# Selection of a crystal with a prescribed surface energy from films with (11-20) faces that contain selenium

Out of 10 films with (11-20) faces that contain selenium, the search looks for one with a surface energy of 0.330 J/m² ± 0.010 J/m². Each candidate is calculated in turn with PET-MAD-S 1.6+D3(BJ) in UPET.

Each candidate's mean nearest-neighbour distance has already been calculated. The values are given in the table below.

```
candidate           crystal structure    film  mean nearest-neighbour distance (Å)
Zn2TeSe(11-20)                    R3m   6.3 Å                                2.448
ZnHgTeSe(11-20)                   R3m   6.6 Å                                2.539
Zn2Cd3Se2S3(11-20)                R3m   6.1 Å                                2.396
HgSe(11-20)                  wurtzite   6.6 Å                                2.614
Sc2SeC(11-20)                    P3m1   3.8 Å                                2.358
Zn3Se2S(11-20)                   P3m1   4.0 Å                                2.310
BeSe(11-20)                  wurtzite  14.6 Å                                2.193
Cd2SeS(11-20)                    P3m1   4.3 Å                                2.493
MgZn4SeS4(11-20)                  R3m   3.9 Å                                2.274
ZnInAsSe(11-20)                   R3m  12.5 Å                                2.468
```

In earlier results for films with (11-20) faces that contain selenium, the surface energy was mostly lower when the mean nearest-neighbour distance was larger. This tendency is used to select among the candidates. The first candidate is BeSe(11-20), with a surface energy of 0.664 J/m². To bring the result down, a crystal with a larger mean nearest-neighbour distance is chosen, namely ZnHgTeSe(11-20) at 2.539 Å, and it yields 0.329 J/m². As the result falls within the tolerance, this crystal is the one the search was for.